Determining the thickness of a film with (110) faces needed for a given band gap of YSc4N5 (I4/m)

This section shows how the thickness of a film with (110) faces needed for a band gap of 0.185 eV in YSc4N5 (I4/m) can be found by calculation. We accept a deviation of 0.050 eV and use PBE in CP2K 2026.2. These calculations start from crystal structures that had been relaxed with PBEsol. It should be kept in mind that runs are possible at 5.1, 10.2, 15.3 and 20.4 Å and at no other settings.

We begin at 10.2 Å and obtain 0.521 eV. We are above the target, and from one result we cannot yet tell the direction. We therefore calculate at 5.1 Å as well, with the result 1.144 eV. The change went the wrong way. A run on the other side, at 15.3 Å, yields 0.290 eV. We moved the right way, but not far enough. The next run is therefore at 20.4 Å, further on, and gives 0.170 eV. The result meets the target of 0.185 eV within the tolerance, and no further runs are needed.